**Matching a desired band gap within a set of films with (11-20) faces that contain oxygen**

This section shows how to search a set of 8 films with (11-20) faces that contain oxygen for a band gap of 3.3 eV, within 0.1 eV. The band gap of each candidate is calculated in turn with r2SCAN in the unnamed code. For each candidate, the mean nearest-neighbour distance is known from earlier calculations and is shown below.

```
candidate         crystal structure    film  mean nearest-neighbour distance (Å)
BaNiO3(11-20)                P6_3mc  11.2 Å                                 2.02
ScInCdO4(11-20)                 R3m   8.5 Å                                 2.08
Mg3ZnO4(11-20)                 R-3m   7.5 Å                                 2.03
ZnCdO2(11-20)                  P3m1   6.7 Å                                 1.96
AlBiO3(11-20)                   R3c   8.1 Å                                 1.91
LiTaO3(11-20)                   R3c  10.3 Å                                 1.89
LiNbO3(11-20)                   R3c   7.8 Å                                 1.87
La2CoCuO6(11-20)                R-3   5.5 Å                                 1.94
```

Among films with (11-20) faces that contain oxygen, a larger mean nearest-neighbour distance has mostly gone together with a smaller band gap in earlier results. This helps us decide which candidate to try next.

To begin with, we calculate La2CoCuO6(11-20) and find a band gap of 0.0 eV.

We are below the target, so we look for a smaller mean nearest-neighbour distance. The choice falls on LiNbO3(11-20), with 1.87 Å, which gives 3.4 eV.

Its value matches the target of 3.3 eV within the tolerance, so this crystal is the one we sought.